We looked for the pressure at which AlInCdTe4 (I-4) has a lattice parameter c of 12.09 Å, to within 0.02 Å, using PBEsol in GPAW 26.7.0. Runs were only possible at 0, 1, 2 and 3 GPa.

Starting at 2 GPa, we obtained 11.98 Å. Because pressure usually shortens the lattice parameters and the last result was too low, the next setting followed directly: 1 GPa. Its run gave 12.10 Å. With 12.10 Å at 1 GPa, the 12.09 Å target was reached in two runs. An interpolation between the runs gave about 1.08 GPa as the setting for exactly 12.09 Å.